### A search among crystals of space group Imma for a given band gap

Among 10 crystals of space group Imma, a crystal with a band gap of 3.988 eV, within 0.200 eV, is sought. Each candidate is calculated in turn with HSE06@PBE using GPAW 26.7.0. The calculations used structures previously relaxed with PBEsol. The table below gives the known mean atomic mass of each candidate.

| candidate | mean atomic mass (u) |
|---|---|
| RbNbWO6 | 50.91 |
| BaZrSi2O7 | 36.07 |
| MgGa2O4 | 32.54 |
| MgAl2O4 | 20.32 |
| Mg4TeSeS2 | 45.99 |
| YAlSe3 | 70.56 |
| HfSnS4 | 70.91 |
| AlGaO3 | 28.94 |
| MgIn2O4 | 45.42 |
| Mg2ZrO4 | 29.12 |

As a guide, earlier data on crystals of space group Imma show that the band gap is mostly smaller for those whose mean atomic mass is higher.

Candidate 1 is MgAl2O4, and the result is 6.583 eV. Since the value exceeds the target, a crystal with a higher mean atomic mass is chosen next. This is MgIn2O4, at 45.42 u, which gives 2.908 eV. Drawing a straight line through the two latest results gives a mean atomic mass of roughly 38.04 u. Among the candidates left, BaZrSi2O7 (36.07 u) is closest and gives 4.092 eV. The result agrees with the target of 3.988 eV within the tolerance. The search ends with this crystal.